We search for the pressure that sets the mean nearest-neighbour distance of FeNiP2Br2 (Pm) to 2.251 Å within 0.002 Å. Each run uses PET-MAD-S 1.6 in UPET 0.3.1. Calculations are available only at 0, 3, 6 and 9 GPa.

The initial setting is 0 GPa. It yields 2.279 Å. The current result is too high. It is known that pressure usually brings the atoms closer together. This points to 3 GPa, which yields 2.265 Å.

Fitting a straight line to the last two points gives roughly 6.0 GPa. The nearest setting we can use is 6 GPa. It returns 2.250 Å. The target, 2.251 Å, is thus met within the tolerance. In total the search took three runs.

The table below gives every run in chronological order.

```
pressure (GPa),mean nearest-neighbour distance (Å)
0,2.279
3,2.265
6,2.250
```